The question here is which of 15 crystals that contain indium has an elastic constant C11 of 102.31 GPa, within 6.00 GPa. The elastic constant C11 is calculated one candidate at a time with MACE-MPA-0 in MACE 0.3.16. The following table shows the mean nearest-neighbour distance of the candidates, which is known from earlier calculations.

```
candidate,structure,mean nearest-neighbour distance (Å)
InAg5,P-62m,2.9725
Mg2InAgS4,I-42m,2.4910
Ti2InGe,P6_3/mmc,2.6133
Hf2InCuO6,R3,2.0722
Nb6InSn,Pm-3,2.7456
NaSrIn3P4,P-43m,2.6660
InAgSe2,P3m1,2.6175
AlIn2P3,P3m1,2.4780
In3Pd8Sb,P-6m2,2.7182
InAu2BiO4,P-3m1,2.1199
ScZnInC2,P-4m2,2.2706
AlIn3N4,P3m1,2.0725
AlInC3N6,R3c,1.3897
In3Te4,Fd-3m,2.9246
BaIn2SbP,P6_3mc,2.9122
```

For crystals that contain indium, previous calculations suggest that a larger mean nearest-neighbour distance usually goes together with a smaller value of the elastic constant C11. The search made use of this trend.

The first candidate is NaSrIn3P4, and its elastic constant C11 comes out as 62.85 GPa. This is too low, so the next candidate has a smaller mean nearest-neighbour distance: AlIn2P3, with 2.4780 Å. It gives 131.19 GPa. A linear estimate points to a mean nearest-neighbour distance of about 2.5574 Å. Among the remaining crystals, Ti2InGe is closest (2.6133 Å). For it, 105.10 GPa is found. The result is within the tolerance, which means this crystal is the answer, found after three runs.